Calculations with r2SCAN in VASP seek the biaxial strain in the (0001) plane at which the mean nearest-neighbour distance of La2SO2 (P-3m1) equals 2.530 Å, within 0.002 Å. The possible settings are 0, +0.8, +1.6 and +2.4 %. Values between them were not calculated.

At 0 %, the first result is 2.541 Å.

A result that is too high at an extreme setting leaves settings on one side only. The search therefore continued with +1.6 %. This run gave 2.516 Å.

A linear estimate from the last two runs puts the target near +0.70 %. The closest setting is +0.8 %, which gives 2.529 Å.

This is close enough to the target. The search took three runs in all.